**The volume per atom of La2LuYO6 (P2_1/c) as a function of biaxial strain in the (001) plane, and where it meets the target**

At what biaxial strain in the (001) plane does the volume per atom of La2LuYO6 (P2_1/c) come to 15.38 Å³, within 0.02 Å³? Calculations with MACE-MPA-0 in MACE will settle this. We should keep in mind that runs can only be made at the following settings: 0, +1, +2 and +3 %.

The first calculation is done at +3 %. It gives 15.53 Å³. The value so far is too high. Since stretching a crystal usually gives it more volume, the next setting should lie on the side this indicates, and so we take +2 %, which gives 15.37 Å³. This result is within the tolerance, so the search is finished. Between the runs, by interpolation, precisely 15.38 Å³ corresponds to about +2.06 %.